A search of crystals that contain aluminium for a specified elastic constant C33

The task was to identify which of 9 crystals that contain aluminium has an elastic constant C33 of 334 GPa within 6 GPa. The elastic constant C33 was computed successively for individual candidates with PET-OMAD-S in UPET 0.3.1.

Values of the formation energy from earlier calculations are collected for all candidates in the following table.

```
candidate,structure,formation energy (eV/atom)
LiAlPI,R3m,-0.1732
Al4SbAs2P,I-42m,-0.3704
Al2Ga4As3P3,P3m1,-0.3833
AlSb,NiAs type,0.0175
SrAl2H2,P-3m1,-0.3260
AlTlPt4P3I3,P3m1,-0.2949
Al3Cu,P-3m1,-0.0316
ZrTiTaAl5,P4/mmm,-0.3466
TiAl2Ru3,P4/mmm,-0.7062
```

For crystals that contain aluminium, earlier results indicate that the elastic constant C33 is mostly lower where the formation energy is higher. The search made use of this relation.

We began with SrAl2H2, for which the elastic constant C33 is 46 GPa. To raise the result, we selected a crystal with a lower formation energy: TiAl2Ru3, at -0.7062 eV/atom. Its calculation yields 336 GPa. With the tolerance met, this crystal is identified as the one sought.